This section identifies a crystal among 10 films with (110) faces whose electron affinity equals 4.16 eV within 0.10 eV. Each candidate is calculated in turn with RPBE in PySCF 2.15.1. We relax all crystal structures with PBEsol before these calculations.

Earlier calculations give the following values of band gap for the candidates.

```
candidate,crystal structure,film,band gap (eV)
LiAgCl2(110),P4/mmm,5.3 Å,1.87
Cs3I2Br(110),P4/mmm,12.5 Å,3.79
EuS(110),rock salt,4.0 Å,1.16
Zn2TeSe(110),–,"8 Å, Te at the surface",1.94
ZnSe(110),–,"8 Å, Se at the surface",2.16
InP(110),–,"8 Å, P at the surface",1.41
In2SbP(110),–,"8 Å, Sb at the surface",0.60
AlSb(110),zinc blende,17.5 Å,0.71
CdSe(110),zinc blende,12.9 Å,1.37
LiI(110),rock salt,10.5 Å,3.64
```

The choice of candidates follows a trend seen in earlier results for films with (110) faces. In these, a larger band gap usually comes with a smaller electron affinity.

1. The first candidate is ZnSe(110), whose electron affinity comes out at 3.38 eV.
2. The result lies below the target, which points to CdSe(110) with its smaller band gap of 1.37 eV. It yields 4.18 eV.

The value matches the target of 4.16 eV within the tolerance, so this crystal ends the search after two runs.